The question was which of 11 crystals that contain tellurium would give a formation energy of −1.64 eV/atom, with a tolerance of 0.03 eV/atom. Candidates were calculated one after the other with PBEsol in ABINIT. The mean nearest-neighbour distance of each candidate was already known from earlier calculations and is listed below.

| candidate | structure | mean nearest-neighbour distance (Å) |
|---|---|---|
| Ga2HgTe4 | I-4 | 2.662 |
| Be4TeSe3 | P-43m | 2.261 |
| GeSb2Te2Se2 | R-3m | 2.875 |
| ZnAg2GeTe4 | I-4 | 2.654 |
| Ag2Te | I4/mmm | 2.860 |
| Hg2TeSe | P3m1 | 2.702 |
| Mg3Zn3TeSe5 | P31m | 2.491 |
| MgZnTe2 | P3m1 | 2.673 |
| Cd2TeSe | R3m | 2.680 |
| Li2GeTeO6 | R3 | 1.936 |
| GaAgTe2 | I-42d | 2.667 |

The choice of the next candidate followed earlier results for crystals that contain tellurium, in which a larger mean nearest-neighbour distance was mostly accompanied by a higher formation energy.

We started with GeSb2Te2Se2, which gave −0.02 eV/atom. That was too high, so a crystal with a smaller mean nearest-neighbour distance came next: Li2GeTeO6, whose mean nearest-neighbour distance was 1.936 Å. It gave −1.63 eV/atom. This was the crystal in question, found after two runs.